Dependence of the minimum direct gap of Ga2SeS (P-6m2) on strain along [11-20] under uniaxial stress

Calculations with PBE+D3(BJ) in GPAW were used to establish at which strain along [11-20] under uniaxial stress the minimum direct gap of Ga2SeS (P-6m2) comes to 1.20 eV, with a tolerance of 0.01 eV. Only the settings -2.4, -1.6, -0.8 and 0 % can be used for the runs.

Starting at -1.6 % gave 1.14 eV. The value falls short of the target, and with a single point the direction of change is unknown. A second calculation at -2.4 % gave 1.21 eV. With this result inside the tolerance, the search was concluded after two runs. If exactly 1.20 eV is required, interpolation between the runs gives a setting of about -2.286 %.